The aim is to find, among 11 crystals of four elements, one with a mean nearest-neighbour distance of 2.38 Å, within 0.02 Å. Candidates are calculated one by one with AM05 in VASP 6.6.1.

For all candidates, the mean atomic mass is known beforehand:

| candidate | mean atomic mass (u) |
|---|---|
| Ti3Co3Si2Ge (P-62m) | 50 |
| Ta2NbMoP4 (P3m1) | 84 |
| Mn2CoRhGe2 (P-6m2) | 69 |
| LiZr2BiO6 (P4/mmm) | 49 |
| AlInB2O6 (R-3) | 26 |
| SrTiFe2O6 (R32) | 34 |
| Sc2AlIn2N5 (R-3m) | 42 |
| Nb2VCN2 (Amm2) | 46 |
| Ga2CuPS2 (I-4m2) | 50 |
| MnCoNiPt (Pmmm) | 92 |
| Sc2GaInN4 (Cmmm) | 41 |

Among crystals of four elements, a higher mean atomic mass mostly goes with a larger mean nearest-neighbour distance, according to earlier results. The search uses this.

First calculated: Nb2VCN2, at 2.15 Å.

This is too low, so the next candidate has a higher mean atomic mass: Mn2CoRhGe2, with 69 u. It gives 2.42 Å.

The result exceeds the target. Next is a crystal with a lower mean atomic mass, Ti3Co3Si2Ge (50 u), which gives 2.39 Å.

The target value 2.38 Å is met by this crystal, and the search stops.